### Searching crystals of space group I-42d for a given minimum direct gap

Using r2SCAN+D3(BJ)-ATM in the unnamed plane-wave code, we calculate the minimum direct gap of 8 crystals of space group I-42d one after the other until one reaches 2.808 eV within 0.090 eV. For each candidate, the formation energy is already known from previous calculations. The table collects these values.

```
candidate	formation energy (eV/atom)
GaCuSe2	-0.565
MgGeAs2	-0.352
MgGeP2	-0.397
MgGeSb2	-0.116
CdGeAs2	-0.139
InCuTe2	-0.344
MgGeN2	-0.745
LiGaSe2	-1.059
```

The choice of the next candidate follows a trend seen in earlier results for crystals of space group I-42d: a higher formation energy mostly comes with a smaller minimum direct gap. For InCuTe2, our first candidate, the calculation yields 0.478 eV. This result is too low, so we turn to a crystal with a lower formation energy: LiGaSe2, whose formation energy is -1.059 eV/atom. It gives 2.762 eV. This is the crystal the search looks for, and the search ends after two runs.